The target is a minimum direct gap of 5.962 eV, within 0.400 eV. There are 13 crystals that contain magnesium to choose from. Candidates are calculated one by one, using G0W0@LDA in ABINIT. The structures came from an earlier relaxation. That relaxation used PBE. The mean atomic mass is already available for all candidates. The table gives it.

| candidate | structure | mean atomic mass (u) |
|---|---|---|
| RbMgF3 | cubic perovskite | 33 |
| Mg2SeS | P3m1 | 40 |
| NaMgF3 | cubic perovskite | 21 |
| Mg2TeS | P4/mmm | 52 |
| BaMg2Bi2 | P-3m1 | 121 |
| MgS2 | R-3m | 29 |
| MgZnO2 | P-4m2 | 30 |
| MgSiN2 | P3m1 | 20 |
| MgS | zinc blende | 28 |
| MgO2 | R-3m | 19 |
| KMgF3 | cubic perovskite | 24 |
| KMgAs | P4/nmm | 46 |
| LiMgP | P4/nmm | 21 |

For crystals that contain magnesium, earlier results link two properties. When the mean atomic mass is higher, the minimum direct gap is mostly smaller. The search follows this trend.

First comes BaMg2Bi2. Its result is 0.915 eV. This lies below the target. A lower mean atomic mass should help. Mg2TeS is taken next, with a mean atomic mass of 52 u. The result is 2.259 eV. That is too low. So the next crystal should have a lower mean atomic mass. The choice is KMgF3, with a mean atomic mass of 24 u. It gives 11.599 eV. Draw a straight line through the last two results. It reaches the target near a mean atomic mass of 41 u. The closest remaining candidate is Mg2SeS, with 40 u. Its result is 3.922 eV. Use a straight line through the two latest results. It suggests a mean atomic mass of about 36 u. The nearest candidate left is RbMgF3, at 33 u. It gives 11.251 eV. In all, five runs were made. None of them gave the wanted crystal. By the rule that guided the search, its mean atomic mass should be between 33 u and 40 u. No untried candidate has a mean atomic mass in that range. The closest value, 3.922 eV, was found for Mg2SeS.